Setting the volume per atom of Bi2Sb4Te7Se2 (C2/m) by strain along [010] under uniaxial stress

This memo records a search for the strain along [010] under uniaxial stress at which Bi2Sb4Te7Se2 (C2/m) has a volume per atom of 31.089 Å³, within 0.010 Å³, using PBE+D3(BJ) in VASP 6.6.1. The accessible settings are limited to 0, +0.8, +1.6 and +2.4 %.

Run 1 at 0 %: 31.013 Å³. Status: too low. Because stretching a crystal usually gives it more volume, the search moves to +0.8 %, which yields 31.094 Å³. This satisfies the tolerance, so no further runs are needed. Total: two runs. Interpolation between the runs puts exactly 31.089 Å³ at about +0.751 %.